Calculations with PBEsol in VASP determine the refractive index of 12 crystals of space group I-42d, one at a time, until one comes to 2.26, within 0.03. The following values of band gap come from earlier calculations on the candidates.

```
candidate  band gap (eV)
CaSiN2               4.0
LiInS2               2.2
CuBS2                1.6
LiGaSe2              2.1
NaGaSe2              1.7
Zn2SeS               1.6
SiSe2                2.3
CuBSe2               1.4
HfSi2N4              3.1
Mg2ZrO4              3.6
InBN2                1.9
InAlN2               1.4
```

Among crystals of space group I-42d, a larger band gap has mostly gone with a lower refractive index in earlier results. The search uses this to pick the next candidate.

The search starts with Mg2ZrO4, which gives 1.82. The target lies above this value, so LiInS2, at a smaller band gap of 2.2 eV, is calculated next: 2.26. The crystal matches the target of 2.26. The search ends after two runs.